For Mn2SeS (P3m1), the volume per atom depends on the biaxial strain in the (10-10) plane. The aim is to find the setting that gives 22.765 Å³ within a tolerance of 0.020 Å³, and PBEsol calculations in GPAW are used for this. It is assumed that runs are possible at -0.8, 0, +0.8 and +1.6 % and at no other settings.

A first run is made at 0 %, and a value of 22.910 Å³ is obtained.

It is known that stretching a crystal usually gives it more volume. With the current value too high, the setting is therefore moved to −0.8 %, and 22.761 Å³ is obtained.

This is within the tolerance, and the search is ended.

If the results are interpolated, exactly 22.765 Å³ is expected at about −0.779 %.